We look for a crystal among 11 phosphorus vacancies with a defect formation energy of 4.641 eV. A deviation of up to 0.090 eV is accepted. Each candidate is calculated separately with GPAW at the r2SCAN level.

We already have maximum shifts of a host atom for all candidates from earlier calculations. They are listed below.

| candidate | crystal structure | defect | max. shift of a host atom (Å) |
|---|---|---|---|
| B2PN | P3m1 | P vacancy, cell of 35 atoms | 0.31 |
| Al4As3P | Pmm2 | P vacancy, cell of 31 atoms | 0.26 |
| Nb2AsP | Cm | P vacancy (site 2 of 2), cell of 23 atoms | 0.07 |
| Al2AsP | R3m | P vacancy, cell of 27 atoms | 0.51 |
| B6P | R-3m | P vacancy, cell of 27 atoms | 0.07 |
| Na3P | P6_3/mmc | P vacancy, cell of 23 atoms | 0.35 |
| AlIn2SbP2 | Imm2 | P vacancy (next to 2 Al and 2 In), cell of 29 atoms | 0.64 |
| Hf3Si3P8 | C2 | P vacancy (site 4 of 4), cell of 27 atoms | 0.30 |
| AlP | Pa-3 | P vacancy, cell of 31 atoms | 0.52 |
| Al3As2P | I-4m2 | P vacancy, cell of 29 atoms | 0.18 |
| Ta2WMoP4 | Cm | P vacancy (next to 1 Mo, 2 Ta and 3 W), cell of 23 atoms | 0.09 |

Among phosphorus vacancies, a larger maximum shift of a host atom mostly goes with a lower defect formation energy. This comes from earlier results. It helps us pick the next candidate.

First up is the P vacancy in B2PN, with a defect formation energy of 2.719 eV. The result is below the target. The next candidate should have a smaller maximum shift of a host atom. We take the P vacancy in Nb2AsP, whose maximum shift of a host atom is 0.07 Å, and get 4.676 eV. The result is close enough to the target. So this crystal is the one we wanted.